This section finds the pressure giving Ti3Nb2V2N7 (R3m) a mean nearest-neighbour distance of 2.081 Å, within 0.002 Å, using PBEsol calculations in VASP 6.6.1. The data set contains runs at 0, 5, 10 and 20 GPa and at no other settings.

At 0 GPa, the first calculation yields 2.093 Å.

The current value is too high. Since pressure usually brings the atoms closer together, the next setting is 10 GPa, which gives 2.072 Å.

The last two runs, joined by a straight line, give an estimate of 5.7 GPa. At 5 GPa, the nearest setting available, the result is 2.082 Å.

This is within the tolerance, and the search ends.